Screening films with (010) faces by ionisation energy

Problem: which of 10 films with (010) faces has an ionisation energy of 5.309 eV, within 0.100 eV? The ionisation energy is calculated with LDA in SIESTA 5.4.2, one candidate at a time. The crystal structures were relaxed beforehand with another method, PBEsol. The band gap of each candidate is known from earlier calculations:

```
candidate,crystal structure,film,band gap (eV)
Cd2SnO4(010),Pbam,5.0 Å,0.879
YTaO4(010),P2/c,16.3 Å,3.976
NaLiS2(010),C2/m,6.9 Å,0.747
AgBi2S3Cl(010),P2_1/m,9.9 Å,1.083
YScN2(010),C2/m,8.3 Å,0.244
Mg4ZnO5(010),Immm,6.3 Å,2.945
Al2GaIn2As5(010),Cm,4.1 Å,1.714
AlGa4InAs6(010),Cm,6.1 Å,0.251
HfTiO4(010),Pc,9.9 Å,2.975
Zn2SeS(010),Cm,3.9 Å,3.413
```

Since earlier results for films with (010) faces mostly pair a larger band gap with a higher ionisation energy, this trend directs the search. First comes Zn2SeS(010). Its ionisation energy is 6.272 eV. The result lies above the target, so HfTiO4(010), whose band gap is smaller at 2.975 eV, is tried. It gives 7.479 eV. With HfTiO4(010), the result moved away from the target, which the rule of thumb did not predict. Band gap is not everything, and the search continues. Since the value is too high, the search moves to a smaller band gap. The choice is NaLiS2(010) (0.747 eV), which gives 4.486 eV. By a linear estimate from the last two results, the target lies at a band gap near 1.360 eV. Closest among the rest is AgBi2S3Cl(010), at 1.083 eV, which gives 5.320 eV. That matches the target of 5.309 eV, and the search stops after four runs.